Calculations with LDA in the unnamed plane-wave code are used to identify which of 11 crystals of four elements has a Young's modulus of 50 GPa, to within 10 GPa. They are done one candidate at a time. The table below lists the formation energy of every candidate, taken from earlier calculations.

```
candidate    structure  formation energy (eV/atom)
Mg4ZnCdSe6        P3m1                       −1.02
BaBiAsO6          P312                       −1.84
LaScAl2O6       P4/mmm                       −3.47
LuAl2BiO6       P4/mmm                       −2.93
Ti2Pt2SiGe       P-4m2                       −0.96
BaSrHf2O6        Fm-3m                       −3.68
HfTiTaN3         P-3m1                       −1.84
Zn2Cd2Te3Se        R3m                       −0.36
MgZnIn4O8        F-43m                       −1.98
V4FeCuO12          P-1                       −2.25
TiRuPb2O6       P4/mmm                       −1.95
```

For crystals of four elements, earlier results indicate that a higher formation energy mostly goes with a lower Young's modulus, and the choice of candidates is guided by this.

The search opens with MgZnIn4O8. Its Young's modulus is 167 GPa. The result exceeds the target. The next candidate therefore has a higher formation energy: Mg4ZnCdSe6 (−1.02 eV/atom), which gives 45 GPa. The result falls within the tolerance, and the search among the crystals stops here after two runs.